**Finding the strain along [110] under uniaxial stress that gives AlRu (CsCl type) the uniaxial stress we want**

For AlRu (CsCl type), we look for the strain along [110] under uniaxial stress that brings the uniaxial stress to 3.9 GPa, within 0.7 GPa. Each run uses PBEsol in CP2K. We can only run calculations at -2.4, -1.2, +1.2 and +2.4 %, so those are the settings we have to work with.

Our first try is at −2.4 %, and it comes out at −7.6 GPa. Right now we are too low. Here the physics helps: more stretching needs more tensile stress. That points us to −1.2 %, which gives −3.7 GPa. The linear estimate from the last two runs puts the target at about +1.1 %. So we go to +1.2 %, the nearest setting we have, which gives 3.6 GPa. That falls inside the tolerance around the target, and we are done after three runs.